# Searching crystals of space group R3 for a given minimum direct gap

There are 10 crystals of space group R3 to choose from, and the goal is a minimum direct gap of 3.0 eV within 0.2 eV. Candidates are calculated in turn with r2SCAN in the unnamed code.

Earlier calculations already provide the volume per atom of all candidates:

| candidate | volume per atom (Å³) |
|---|---|
| ScGa5N6 | 11.84 |
| YGa3O6 | 10.63 |
| ScIn3O6 | 12.49 |
| YIn3O6 | 13.20 |
| Sc3GaIn2N6 | 14.15 |
| Sr2CaGa3Sn3H3 | 21.51 |
| Ga7As6P | 22.36 |
| InNi2SbO6 | 11.03 |
| YAl3O6 | 9.60 |
| MgSc2HfO6 | 11.58 |

Among crystals of space group R3, a larger volume per atom has mostly gone with a smaller minimum direct gap in earlier results, so the next candidate is chosen accordingly.

The search begins with MgSc2HfO6, which gives 5.2 eV.

To bring the value down, the next candidate has a larger volume per atom: Sc3GaIn2N6 (14.15 Å³). The result is 2.0 eV.

From the last two results, the linear estimate is a volume per atom of about 13.35 Å³. Among those left, YIn3O6 is nearest with 13.20 Å³. It gives 2.7 eV.

A linear estimate from the last two points places the target near a volume per atom of 12.79 Å³. The nearest candidate left is ScIn3O6 (12.49 Å³), which gives 2.9 eV.

This is close enough to 3.0 eV, and the search ends here after four runs.